We looked for a crystal among 10 crystals of three elements whose formation energy is -2.269 eV/atom, within 0.070 eV/atom, calculating one candidate at a time using SevenNet-0 in SevenNet. The candidates are listed below together with their mean atomic mass, which was already available.

```
candidate                  mean atomic mass (u)
Mn2Ni9Pt (Cmmm)                            69.4
ScTi3N4 (Pm-3m)                            30.6
NaHF2 (R-3m)                               15.5
Li2SnTe3 (Cm)                              85.9
HgPtPb4 (I422)                            204.1
Hf5GeN8 (Pm)                               76.9
Zr10Al3Sn3 (P-62m)                         84.3
CsBaH3 (cubic perovskite)                  54.7
AlBiO4 (P-42_1m)                           50.0
KAsO2 (R-3m)                               36.5
```

Among crystals of three elements, a higher mean atomic mass has mostly gone with a higher formation energy in earlier results, and the search uses this.

1. The search begins with AlBiO4, which gives -1.592 eV/atom.
2. Above the target, so the search turns to a lower mean atomic mass. For NaHF2, with a mean atomic mass of 15.5 u, the result is -2.250 eV/atom.

This crystal is the one we were looking for, so the search stops here.